**Finding the pressure at which KNaTa2O6 (Amm2) has a desired lattice parameter a**

This study addressed the pressure required for a lattice parameter a of 7.9733 Å in KNaTa2O6 (Amm2), within 0.0060 Å. The lattice parameter a was calculated with PET-OMat-S using UPET. Only the settings 0, 2.5, 5, 7.5 and 10 GPa were available for the calculations.

We started at 0 GPa and obtained 8.0021 Å. The next step followed from the fact that pressure usually shortens the lattice parameters. Given that the value so far was too high, 2.5 GPa was evaluated and produced 7.9701 Å. With this value within the tolerance, the search ended. Interpolating between the runs gave about 2.25 GPa as the setting for exactly 7.9733 Å.